### Reaching a chosen density in ZrHfN2 (P4/mmm) by adjusting share of N replaced by C

We want to find the share of N replaced by C at which ZrHfN2 (P4/mmm) attains a density of 10.222 g/cm³, to within 0.050 g/cm³. This is done with a series of calculations using PET-OMAD-S in UPET. For this question we are restricted to runs at 0, 25, 50, 75 and 100 %.

At 75 %, the initial run gives a value of 9.991 g/cm³. This is too low, and a single run does not tell us which way to move, so a second run is made at 50 %. It gives 10.211 g/cm³. The result is close enough to the target value of 10.222 g/cm³ to fall within the tolerance, and the search is complete after two runs.